Here's the question. At what biaxial strain in the (0001) plane does the mean nearest-neighbour distance of Ta2NbN3 (R32) reach 2.2339 Å, within 0.0020 Å? We answer it with PBEsol calculations in VASP. Runs are possible at 0, +1.2, +2.4 and +3.6 %. That's the full list.

First run: 0 %. Result: 2.2119 Å. Right now we are too low. Here is the physics: stretching a crystal usually moves its atoms apart. That points to +2.4 %. The result is 2.2340 Å. That is close enough to 2.2339 Å. The search is done after two runs. If we interpolate between the runs, we'd hit exactly 2.2339 Å at about +2.39 %.